# Search over biaxial strain in its plane for a target film height of HfPt3Se8 (single layer)

For HfPt3Se8 (single layer), the question is which biaxial strain in its plane gives a film height of 3.150 Å within 0.005 Å. Each run is a PBEsol calculation in VASP 6.6.1. The entries for this crystal cover 0, +0.8, +1.6 and +2.4 % and no other settings.

At 0 %, the starting point, the result is 3.183 Å. A value above the target at the end of the range leaves only one direction open. The run with +1.6 % comes next and gives 3.113 Å. A straight line through the last two runs reaches the target at about +0.75 %. The nearest available setting, +0.8 %, gives 3.148 Å. The result lies within the tolerance, and the search stops here.